**Exercise: setting the Fermi velocity of Al3Ag (Cmmm) by changing the strain along [010] under uniaxial stress**

At which strain along [010] under uniaxial stress does the Fermi velocity of Al3Ag (Cmmm) reach 11.443 ×10⁵ m/s, within 0.005 ×10⁵ m/s? We answer this with PBEsol calculations in GPAW 26.7.0. The settings you can choose from are -0.8, 0, +0.8 and +1.6 %, and nothing in between can be run.

Starting at 0 %, we obtain 11.457 ×10⁵ m/s. Too high so far. Since one run says nothing about the direction, we add a run at +1.6 %. It gives 11.581 ×10⁵ m/s. The result moved away from the target, so we switch sides and calculate at -0.8 %. It gives 11.444 ×10⁵ m/s. That meets the target of 11.443 ×10⁵ m/s within the tolerance, and the search ends.

Here are all of these runs together, in the order we carried them out.

| strain (%) | mean Fermi velocity (×10⁵ m/s) |
|---|---|
| 0 | 11.457 |
| 1.6 | 11.581 |
| -0.8 | 11.444 |